The goal is a volume per atom of 12.11 Å³, within 0.10 Å³. The candidates are 11 crystals that contain palladium. We calculate them one after the other with EAM, using LAMMPS.

For every candidate, the mean atomic mass is known in advance. Here it is.

```
candidate,mean atomic mass (u)
NiCuAgPd (Cm),84.13
Ag3Pd (P6_3/mmc),107.51
FePd9 (P-6m2),101.36
CoNi2Pd (P4/mmm),70.68
PdPt3 (Cu3Au type),172.91
FeCo3Ni3Pd (P4mm),64.39
Fe4Pd (I4/mmm),65.96
Fe2CoNi4Pd (Pmma),63.98
Fe4Co3Pd (Cmmm),63.32
Pd2Pt3 (I4/mmm),159.62
CuPd (R-3m),84.98
```

Which candidate comes next? For crystals that contain palladium, earlier results help. A higher mean atomic mass there mostly means a larger volume per atom.

Candidate 1 is PdPt3. We get a volume per atom of 14.91 Å³. The result is too high, so we go to a lower mean atomic mass. The next candidate is Ag3Pd (mean atomic mass 107.51 u). We get 16.46 Å³. The rule of thumb fails for Ag3Pd. Its result moved away from the target. So the mean atomic mass alone does not decide it. We go on. Since the value exceeds the target, I took Fe4Co3Pd, whose mean atomic mass is lower at 63.32 u. The result was 11.76 Å³. A straight line through the last two results reaches the target at a mean atomic mass of about 66.61 u. The nearest remaining candidate is Fe4Pd, with 65.96 u. We get 12.18 Å³. This matches the target of 12.11 Å³. The search ends here.